Our target is a density of 4.115 g/cm³, with a tolerance of 0.200 g/cm³. The candidates are 12 crystals of space group Immm that contain nitrogen. We compute their densities one by one with SevenNet-0 in SevenNet.

For all candidates, the mean atomic mass is known in advance. The values are as follows.

```
candidate	mean atomic mass (u)
Ti4VN5	31
AlW2N3	73
Zr4HfN5	61
YSc4N5	34
Sc2GaN3	34
YSc2N3	37
Ti4TaN5	44
Ti4NbN5	35
Sc4AlN5	28
Hf2Nb3CN4	70
Zr4TiN5	48
HfNb2N3	68
```

Among crystals of space group Immm that contain nitrogen, a higher mean atomic mass mostly goes with a higher density. This is known from earlier results. It helps us choose the next candidate.

First we take AlW2N3. Its density is 12.609 g/cm³. Too high. Next comes Ti4VN5, with a lower mean atomic mass of 31 u. It yields 5.453 g/cm³. We are above the target. We therefore move to a lower mean atomic mass. The candidate Sc4AlN5 has 28 u and gives 4.219 g/cm³. That is close enough to 4.115 g/cm³. This crystal is our answer.